Finding a crystal with a chosen band gap among crystals of space group Immm

We calculate the band gap of 10 crystals of space group Immm one by one with PBEsol in SIESTA until one reaches 2.67 eV within 0.10 eV. For the structures, we rely on a prior relaxation with PBE.

The mean atomic mass of each candidate is already known and appears in the following table.

| candidate | mean atomic mass (u) |
|---|---|
| Mg2ZnO3 | 27 |
| YGa2N3 | 45 |
| HfV3O8 | 38 |
| Mg2CdO3 | 35 |
| ZnSn2O3 | 58 |
| Mg2HgO3 | 50 |
| TaNbV2O8 | 42 |
| Si3SnO8 | 28 |
| NiCu2 | 62 |
| Zr2MoN3 | 53 |

The choice follows a trend from earlier results for crystals of space group Immm: where the mean atomic mass is higher, the band gap is mostly smaller.

1. We calculate HfV3O8 first and obtain 0.00 eV.
2. Since the result is too low, the next candidate has a lower mean atomic mass. We choose Mg2ZnO3 (27 u) and obtain 2.69 eV.

This crystal meets the target of 2.67 eV, and the search stops.